## Finding the share of Zr replaced by Pd that sets the density of states near the Fermi level of ZrCu (CsCl type)

Which share of Zr replaced by Pd gives ZrCu (CsCl type) a density of states near the Fermi level of 0.784 states/eV per atom, within 0.030 states/eV per atom? Runs with PBE in FLEUR are used to find it. The structures used here come from an earlier relaxation with PBEsol. Runs are available only at 0, 25, 50 and 75 %.

Run one is at 75 % and gives 0.436 states/eV per atom. The starting setting was the most extreme one available. Its value fell short of the target. Settings on the far side do not exist, so the search moved the other way. With 25 %, the value is 0.889 states/eV per atom.

The results at 25 % and 75 % bracket the target. So 50 %, which lies between them, is next. It gives 0.782 states/eV per atom. The target of 0.784 states/eV per atom is reached within the tolerance. The search ends here after three runs. The runs, interpolated, reach exactly 0.784 states/eV per atom at about 49.5 %.

Below is a table of all runs from this description, listed in order of execution.

```
share replaced (%)  DOS within 0.4 eV of the Fermi level (states/eV per atom)
75                                                                      0.436
25                                                                      0.889
50                                                                      0.782
```